This section describes how I searched for the pressure at which the density of Ca2Zn3O5 (Immm) equals 5.18 g/cm³ within 0.03 g/cm³, with calculations at the PBEsol level in SIESTA. Only 0, 4, 8 and 16 GPa can be used as settings.

Starting at 0 GPa, I obtain 5.03 g/cm³.

At this point the result was too low. It is known that pressure raises the density, so the next run used 4 GPa and gave 5.18 g/cm³. This is within the tolerance of the target, so I stopped the search here.